For 12 crystals of space group I4/mmm, the aim is to find one with a c-axis phonon-limited resistivity at 300 K of 73.8 μΩ cm (tolerance 1.0 μΩ cm). The c-axis phonon-limited resistivity at 300 K was obtained one candidate at a time, using PBEsol in the unnamed plane-wave code.

From earlier calculations, Fermi velocity is available for every candidate and is given in the table below.

```
candidate,mean Fermi velocity (×10⁵ m/s)
ZrAu2,2.5
InAg3,12.7
PtRhRu2,5.0
Ag3Sn,9.3
Ag3Au,12.9
Ta2W,5.4
Cu2Pd,8.5
Pt3Re,5.2
Hf2Pd,4.9
Pd3Mo,3.8
TiAl3,4.6
Ti2Cu,3.2
```

Since earlier results for crystals of space group I4/mmm show that a lower c-axis phonon-limited resistivity at 300 K is mostly found together with a higher Fermi velocity, the candidates were chosen accordingly. Starting with Pt3Re, a value of 19.0 μΩ cm is found. As the result is below the target, ZrAu2 was chosen next for its lower Fermi velocity (2.5 ×10⁵ m/s). This gives 74.2 μΩ cm. With the target of 73.8 μΩ cm matched within tolerance, the search ends at this crystal after two runs.